In this exercise we look among 12 films that contain barium for one with a density of states near the Fermi level of 0.43 states/eV per atom, within 0.02 states/eV per atom. The density of states near the Fermi level is calculated for one candidate at a time with r2SCAN in the unnamed plane-wave code. For every candidate the mean nearest-neighbour distance is known from earlier calculations, and the table below summarises these values.

\begin{tabular}{lrrr}
\hline
candidate & crystal structure & film & mean nearest-neighbour distance (Å) \\
\hline
Ba3Ni3Br4F14(11-20) & – & 11 Å, Br at the surface & 2.011 \\
BaCu4As2(10-10) & R-3m & 3.6 Å & 2.460 \\
BaMo3Te3(0001) & P6\_3/m & 6.8 Å & 2.788 \\
Ba2LuCu3O6(101) & P4/mmm & 7.2 Å & 2.013 \\
BaSi2(11-20) & CdI2 type & 10.2 Å & 2.736 \\
Ba3Ni3Cl4F14(11-20) & – & 11 Å, Cl at the surface & 2.021 \\
Ba2FeBiO6(110) & Fm-3m & 11.7 Å & 2.061 \\
Ba2CuO3(100) & Immm & 7.5 Å & 2.118 \\
Ba3IrSO5(010) & – & 12 Å, S at the surface & 2.162 \\
BaZnGaPt(11-20) & R3m & 8.8 Å & 2.697 \\
BaIrGe(100) & P4/nmm & 6.3 Å & 2.667 \\
BaMo3Se3(0001) & P6\_3/m & 11.2 Å & 2.697 \\
\hline
\end{tabular}

The choice of candidates is guided by earlier results for films that contain barium, in which a larger mean nearest-neighbour distance mostly comes with a higher density of states near the Fermi level. The first candidate is Ba3IrSO5(010), and the calculation gives 0.29 states/eV per atom. The result lies below the target. Following the rule of thumb, we pick a crystal whose mean nearest-neighbour distance is larger, namely BaCu4As2(10-10) (2.460 Å), and obtain 0.34 states/eV per atom. That falls short of the target, so we move to BaZnGaPt(11-20), which has a larger mean nearest-neighbour distance of 2.697 Å. The calculation gives 0.61 states/eV per atom. Since we are above the target, the next candidate should have a smaller mean nearest-neighbour distance. We choose BaIrGe(100), whose mean nearest-neighbour distance is 2.667 Å, and get 0.44 states/eV per atom. This matches the target of 0.43 states/eV per atom, so the search stops after four runs.